Calculations with PBEsol in the unnamed plane-wave code determine the minimum direct gap of 13 films with (010) faces, one at a time, until one comes to 0.677 eV, within 0.100 eV. The table lists the mean nearest-neighbour distance of each candidate from earlier calculations.

| candidate | crystal structure | film | mean nearest-neighbour distance (Å) |
|---|---|---|---|
| SrZnO2(010) | Pnma | 6.6 Å | 2.0400 |
| KClO3(010) | P2_1/m | 16.8 Å | 1.7468 |
| GeTe2O6(010) | P2_1/c | 13.8 Å | 1.8894 |
| SrCa4O5(010) | C2/m | 6.8 Å | 2.2292 |
| Zn2CdHg2Te5(010) | Imm2 | 8.9 Å | 2.6793 |
| AlIn2P3(010) | Imm2 | 12.2 Å | 2.4224 |
| Ge3SnTe2Se2(010) | Cm | 8.2 Å | 2.6520 |
| AlGa4SbAs4(010) | Cm | 8.1 Å | 2.4568 |
| Si5Ge3C2(010) | Cm | 3.5 Å | 2.0271 |
| TaInO4(010) | P2/c | 11.6 Å | 1.9493 |
| MgHgS2(010) | Cm | 4.1 Å | 2.3982 |
| AlGa4InAs6(010) | Cm | 12.2 Å | 2.4514 |
| In3AsP2(010) | Imm2 | 18.9 Å | 2.5496 |

Earlier data on films with (010) faces show that the minimum direct gap is mostly smaller where the mean nearest-neighbour distance is larger. This holds for films with (010) faces and directs the search.

1. The first candidate is TaInO4(010), with a minimum direct gap of 3.200 eV.
2. Since the value is above the target, In3AsP2(010) is chosen for its larger mean nearest-neighbour distance of 2.5496 Å. Its result is 0.642 eV.

This crystal satisfies the target, and no further candidates are needed.